My target is a volume per atom of 5.908 Å³ for BN (wurtzite), with a tolerance of 0.020 Å³. I vary the strain along [0001] under uniaxial stress and calculate each setting with PBE in CP2K 2026.2. I can only run calculations at the following settings: -3, -1.5, 0, +1.5 and +3 %.

My first calculation was at 0 %. The result is 5.985 Å³.
The value so far was too high. Since stretching a crystal usually gives it more volume, I moved to -1.5 %, on the side this points to, and obtained 5.905 Å³.
Since this is within the tolerance, no further runs were needed.